This search covered 10 films that contain carbon and sought an ionisation energy of 5.20 eV, within 0.04 eV. Each candidate was calculated individually with HSEsol using VASP 6.6.1. The geometries were taken from an earlier relaxation with PBEsol.

Values of the band gap from earlier calculations were available for all candidates and are given below.

\begin{tabular}{lrrr}
\hline
candidate & crystal structure & film & band gap (eV) \\
\hline
Si3GeC2(010) & Cc & 15.1 Å & 0.31 \\
Al4C3(11-20) & R-3m & 8.3 Å & 1.66 \\
SiC(11-20) & wurtzite & 10.8 Å, H-capped & 3.64 \\
SnC(10-10) & P6\_3mc & 9.2 Å, H-capped & 2.71 \\
Al2CO(11-20) & P-6m2 & 6.9 Å & 3.27 \\
VInC2(11-20) & R3m & 8.5 Å & 0.83 \\
Si3PbC4(11-20) & P3m1 & 8.1 Å & 0.79 \\
TiSiC2(11-20) & P3m1 & 9.7 Å & 1.74 \\
Al2CS(11-20) & R3m & 3.4 Å & 2.62 \\
Al6SeC3S2(10-10) & P31m & 15.5 Å & 2.25 \\
\hline
\end{tabular}

Previous results on films that contain carbon showed the band gap and the ionisation energy mostly rising together, those with a larger band gap having a higher ionisation energy. This guided the search.

The calculation for Si3PbC4(11-20), the first candidate, yielded 4.72 eV. As the result was too low, Al6SeC3S2(10-10) followed, with a larger band gap of 2.25 eV. It gave 5.21 eV. The result met the target of 5.20 eV within the tolerance, and this crystal was taken as the one sought.